Among 11 crystals of two elements, one is sought whose transverse speed of sound equals 1.6 km/s within 0.1 km/s. The candidates are calculated one after the other with PET-OMAD-S in UPET. For each candidate, the volume per atom has already been calculated. The values are as follows.

```
candidate,volume per atom (Å³)
Zn3Au (Cu3Au type),14.52
Rb2Te (antifluorite),49.92
Ge11Sn3 (Cm),25.17
AlNi (P4/mmm),11.73
Li7Sn2 (Cmmm),17.21
Cu3Au (Cu3Au type),12.78
FeSe2 (Pa-3),15.32
InTe (rock salt),29.03
MgTe (zinc blende),33.34
SrH2 (Pnma),14.25
Si3Sn (Fmm2),24.49
```

Among crystals of two elements, the transverse speed of sound has in earlier results mostly fallen as the volume per atom rises, and the search is guided accordingly.

1. For SrH2, the first candidate, the calculation gives 2.7 km/s.
2. As the value exceeds the target, the next candidate should have a larger volume per atom. This is InTe, at 29.03 Å³, which gives 1.6 km/s.

The result matches the target of 1.6 km/s within the tolerance, so this crystal is the one looked for, found after two runs.